Step by step: reaching a chosen band gap in SnC (zinc blende) by changing the thickness of a hydrogen-capped film with (110) faces

Our question is simple to state: what thickness of a hydrogen-capped film with (110) faces brings the band gap of SnC (zinc blende) to 3.35 eV, to within 0.06 eV? Calculations with r2SCAN in VASP 6.6.1 will tell us. The structures used here were relaxed beforehand with PBEsol, another method. Runs are available at 3.6, 5.3, 7.1 and 8.9 Å and at no other settings.

A first calculation at 7.1 Å yields 2.45 eV.

We are below the target, so we need a second point to see the trend. At 3.6 Å we get 3.32 eV. This result is close enough to the target, so the search stops after two runs.